# Finding the biaxial strain in the (001) plane that gives PbSe (rock salt) the wanted density

For PbSe (rock salt), I'm looking for the biaxial strain in the (001) plane that gives a density of 8.050 g/cm³ ± 0.030 g/cm³, using revTPSS in VASP 6.6.1. For this check, the available settings are -2, -1, 0, +1 and +2 %, so the answer has to come from one of those.

First run at +2 %: 7.901 g/cm³. The value so far is too low. Since stretching a crystal usually lowers its density, the next run goes to 0 %, which gives 8.192 g/cm³. A linear estimate gives about +1.0 %. The closest available setting is +1 %, with 8.044 g/cm³. Close enough to the target of 8.050 g/cm³. Done after three runs.